The aim is to find which of 10 crystals of space group P3m1 has a minimum direct gap of 1.6 eV, within 0.1 eV. The minimum direct gap is calculated for one candidate at a time, with PBEsol+U in VASP 6.6.1. The geometries used here come from an earlier relaxation with r2SCAN.

For all candidates, the mean atomic mass is known in advance. It is listed in the following table.

| candidate | mean atomic mass (u) |
|---|---|
| Zn6Te3Se2S | 80 |
| MgZnSeS | 50 |
| Zn5CdS6 | 53 |
| Si2GePbO8 | 39 |
| Mg2Cd4Se3S3 | 69 |
| Zn2Cd4Se3S3 | 76 |
| Zn2BeSe2S | 55 |
| Cd4Pb2Se3S3 | 100 |
| TiSi2GeO8 | 25 |
| Zn2CdSe2S | 72 |

Among crystals of space group P3m1, a higher mean atomic mass mostly goes with a smaller minimum direct gap, as earlier results show. The search uses this to choose the next candidate.

The first candidate, Zn2CdSe2S, gives 1.2 eV.

Since the result is too low, Mg2Cd4Se3S3 is chosen next for its lower mean atomic mass of 69 u. It yields 1.0 eV.

The rule of thumb fails for Mg2Cd4Se3S3, whose result moved away from the target. The mean atomic mass does not determine everything. A result that is too low calls for a lower mean atomic mass. The candidate Zn5CdS6 has 53 u. It yields 1.6 eV.

This value is within the tolerance. The search thus ends after three runs with this crystal.